We want to find the strain along [0001] under uniaxial stress at which the basal-plane product of resistivity and mean free path of Al3Pt2 (P-3m1) comes to 14.59 ×10⁻¹⁶ Ω m², to within 0.01 ×10⁻¹⁶ Ω m², and use PBEsol calculations in GPAW for this purpose. We cannot choose the setting freely, because runs are possible only at -0.5, 0, +0.5 and +1 %.

At 0 %, the starting point, the result is 14.49 ×10⁻¹⁶ Ω m². This value lies below the target. One run alone does not tell us in which direction to go, so we try −0.5 % next and obtain 14.40 ×10⁻¹⁶ Ω m².

From a straight line through the two latest points, the target should lie near +0.56 %. The closest setting available, +0.5 %, yields 14.59 ×10⁻¹⁶ Ω m². Since this lies within the tolerance, no further runs are needed. In total the search took three runs.